Calculations (MACE-MPA-0, MACE 0.3.16) are used to find at which biaxial strain in the (001) plane the density of Al4CoNiRu2 (Cmmm) equals 7.170 g/cm³, to within 0.010 g/cm³. Only the settings -3, -2, -1 and 0 % are available for calculation.

The search begins at 0 %, which gives 6.936 g/cm³. Because stretching a crystal usually lowers its density, and the value obtained so far is too low, the search was moved to −1 %. This run gave 7.023 g/cm³. A straight line through the last two runs reaches the target at about −2.7 %. The nearest available setting, −3 %, gives 7.177 g/cm³. This falls within the tolerance, so no further settings were tried.